At which pressure does the minimum direct gap of YScGaN3 (Imm2) come to 1.502 eV, within 0.003 eV? Calculations with LDA, carried out in Quantum ESPRESSO 7.5, are used to answer this. Before these calculations, the structures were relaxed with r2SCAN. A run may be performed at each of the settings 0, 2.5, 5, 7.5 and 10 GPa, but at no other setting.

The first run, at 5 GPa, gives 1.472 eV. The value is too low, and with only one run the direction is undetermined. The second run, at 0 GPa, gives 1.510 eV. The target falls between the values obtained at 0 GPa and at 5 GPa. A run at 2.5 GPa, between these settings, gives 1.503 eV. The target is thus met within the tolerance, and the search concludes after three runs. By interpolation between the runs, a value of exactly 1.502 eV corresponds to about 2.58 GPa.